Among 12 films with (0001) faces I want to find one with an ionisation energy of 4.3 eV, within 0.2 eV. The ionisation energy is computed with PBEsol in VASP for one candidate after another. The table below lists the band gap of every candidate, taken from earlier calculations.

```
candidate,crystal structure,film,band gap (eV)
K3Sb(0001),P6_3/mmc,10.7 Å,0.5
Y3ScO6(0001),–,"10 Å, Sc at the surface",3.2
Ge(0001),P6_3/mmc,"13.2 Å, H-capped",0.2
LiNbO3(0001),R-3,14.2 Å,4.0
Y2O3(0001),P-3m1,17.7 Å,4.2
Ba9GaIn2N9(0001),–,"8 Å, In at the surface",0.6
Lu2S3(0001),R-3c,9.0 Å,2.3
Li2MgPb(0001),P6_3/mmc,4.3 Å,0.3
GaIn3O6(0001),–,"10 Å, Ga at the surface",1.7
YGa3O6(0001),–,"9 Å, Y at the surface",1.5
MgTi2GeO6(0001),–,"9 Å, Ge at the surface",2.4
AlCoO3(0001),R-3,17.1 Å,0.7
```

Among films with (0001) faces, a larger band gap has mostly gone with a higher ionisation energy in earlier results, so I let that steer the search. To begin, I calculate Lu2S3(0001) and obtain an ionisation energy of 7.0 eV. The result is too high. The next candidate should have a smaller band gap, so I take Ge(0001), with 0.2 eV, and obtain 4.2 eV. The result lies within the tolerance of the target, which makes this the crystal I wanted.